The task is to find a crystal with a longitudinal speed of sound of 4.012 km/s, within 0.050 km/s, among 10 crystals that contain cadmium. The longitudinal speed of sound of each candidate is computed separately with RPBE in SIESTA 5.4.2. The table lists the known mean atomic mass of every candidate.

```json
[
  {"candidate": "CsCdCl3", "structure": "cubic perovskite", "mean atomic mass (u)": 70.3},
  {"candidate": "CdSe", "structure": "zinc blende", "mean atomic mass (u)": 95.7},
  {"candidate": "Mg2Zn3Cd2Se7", "structure": "R3m", "mean atomic mass (u)": 73.0},
  {"candidate": "MgCd3", "structure": "P-6m2", "mean atomic mass (u)": 90.4},
  {"candidate": "CdHgSeS", "structure": "P3m1", "mean atomic mass (u)": 106.0},
  {"candidate": "RbCdF3", "structure": "cubic perovskite", "mean atomic mass (u)": 51.0},
  {"candidate": "CdTe", "structure": "zinc blende", "mean atomic mass (u)": 120.0},
  {"candidate": "BeCdSeS", "structure": "P3m1", "mean atomic mass (u)": 58.1},
  {"candidate": "CdPb2Se3", "structure": "P-3m1", "mean atomic mass (u)": 127.3},
  {"candidate": "CdPb2S3", "structure": "P-3m1", "mean atomic mass (u)": 103.8}
]
```

The choice is guided by a trend seen in earlier results for crystals that contain cadmium: a higher mean atomic mass mostly comes with a lower longitudinal speed of sound.

We begin with CdPb2Se3 and obtain 3.113 km/s. The result falls short of the target. We therefore choose MgCd3, whose mean atomic mass is lower (90.4 u), and obtain 2.837 km/s. The result for MgCd3 moved away from the target, against the rule of thumb. The mean atomic mass is therefore not the only factor. The search continues. Since the value is too low, RbCdF3 is taken next for its lower mean atomic mass of 51.0 u. The result is 3.982 km/s. The search therefore ends with this crystal.